Using MACE with MACE-MPA-0, 11 crystals of space group P3m1 are screened one at a time for a Young's modulus of 96 GPa, within 5 GPa. Below are the candidates with their mean nearest-neighbour distance, obtained in earlier calculations.

| candidate | mean nearest-neighbour distance (Å) |
|---|---|
| AlGa2P3 | 2.384 |
| Al2GaB3As6 | 2.214 |
| Si7SnC8 | 1.911 |
| AlGa3Sb3As | 2.609 |
| MgHgS2 | 2.506 |
| AlGa2As3 | 2.479 |
| B3SbAsP | 2.057 |
| AlGa2Sb3 | 2.683 |
| MgZn5TeS5 | 2.398 |
| TlAgSe2 | 2.653 |
| Sc2AlGaP4 | 2.440 |

Guided by earlier results for crystals of space group P3m1, where a larger mean nearest-neighbour distance mostly came with a lower Young's modulus, the search picks candidates accordingly.

1. The first candidate is AlGa3Sb3As, and its Young's modulus comes out as 68 GPa.
2. Next, MgHgS2, picked for its smaller mean nearest-neighbour distance of 2.506 Å because the last value was too low. It returns 40 GPa.
3. Against expectation, MgHgS2 lands further from the target. Mean nearest-neighbour distance alone does not decide the outcome, and the search goes on. Since the result falls short, MgZn5TeS5 is chosen for its smaller mean nearest-neighbour distance of 2.398 Å. Result: 53 GPa.
4. Linear estimate from the last two results: a mean nearest-neighbour distance of about 2.041 Å. The closest candidate left is B3SbAsP, at 2.057 Å, which yields 167 GPa.
5. The next choice follows a straight line through the last two results, which reaches the target at a mean nearest-neighbour distance near 2.269 Å. Nearest remaining is Al2GaB3As6 (2.214 Å), with 93 GPa.

Target of 96 GPa met. This crystal is the one the search was after.